Target lattice parameter c of W2MoS9 (Cmmm) via control of pressure

This search determines the pressure that brings the lattice parameter c of W2MoS9 (Cmmm) to 4.619 Å, within 0.005 Å. Calculations use PBE and are performed in SIESTA. Runs are available only at the following settings: 0, 1.5, 3 and 4.5 GPa.

At 0 GPa, the calculated value is 4.682 Å. The current result is too high. It is known that pressure usually shortens the lattice parameters. Accordingly, 1.5 GPa is chosen next. Result: 4.655 Å.

Assuming a linear dependence between the last two runs gives 3.5 GPa. The closest setting available, 3 GPa, yields 4.630 Å. The target has not yet been reached in the direction of the last step, so the setting is moved further, to 4.5 GPa. Result: 4.606 Å. No available setting meets the tolerance. The target of 4.619 Å falls between the results for 3 GPa and 4.5 GPa, which are adjacent settings. Closest result: 4.630 Å, with 3 GPa. A straight line between the two results gives the target at approximately 3.7 GPa.